This report tracks a search for the strain along [001] under uniaxial stress that brings the density of HfTi2VO8 (Pmmm) to 5.76 g/cm³ within 0.01 g/cm³, using PBE in VASP. At present, runs can be done only at -2, -1, 0, +1 and +2 %.

Run 1 at 0 % gives 5.67 g/cm³. It is known that stretching a crystal usually lowers its density. With the value too low, the next setting is -2 %, and it gives 5.75 g/cm³. This is close enough to the target, and the search ends after two runs.